Here we search 11 crystals of three elements for a density of 1.6 g/cm³. The tolerance is 0.2 g/cm³. We calculate one candidate after the other with PBE in VASP 6.6.1.

We do not need to calculate the mean atomic mass. It is known for all candidates:

| candidate | mean atomic mass (u) |
|---|---|
| InCuO (P-6m2) | 64.79 |
| KH2Cl3 (P-6m2) | 24.58 |
| Mg2ZnO3 (P-62m) | 27.00 |
| InPtB4 (P4/mmm) | 58.86 |
| Sr2ZrO3 (P-3m1) | 52.41 |
| PtSiGe3 (P-6m2) | 88.21 |
| MgCd3Te4 (P-4m2) | 108.99 |
| Al3BAs4 (P3m1) | 48.93 |
| ZnGe2N (Pmmm) | 56.16 |
| Be4TeSe3 (Im-3m) | 50.07 |
| GdIrF (P4/mmm) | 122.82 |

Among crystals of three elements, a higher mean atomic mass mostly goes with a higher density, according to earlier results. That helps us pick the next candidate. First candidate: InCuO. Its density is 7.0 g/cm³. Too high. The next candidate should have a lower mean atomic mass. We choose KH2Cl3, whose mean atomic mass is 24.58 u, and get 1.7 g/cm³. The search is over after two runs: this crystal is the one we were looking for.